The question here is at which strain along [110] under uniaxial stress the transverse strain of PbCl2 (fluorite) reaches 1.222 %, within 0.100 %. We answer it with PBE calculations in GPAW 26.7.0. You can choose from -3, -1.5, +1.5 and +3 %. Other settings cannot be run.

At +3 %, the first calculation comes out at -1.123 %.

So far the value is too low, and a crystal that is stretched in one direction usually shrinks across it. That points to -1.5 % as the next setting, and it gives 0.602 %.

From the last two runs, a linear estimate lands at about -3.1 %. The closest setting we have is -3 %. There the value is 1.250 %.

This meets the target within the tolerance. The search took three runs in total.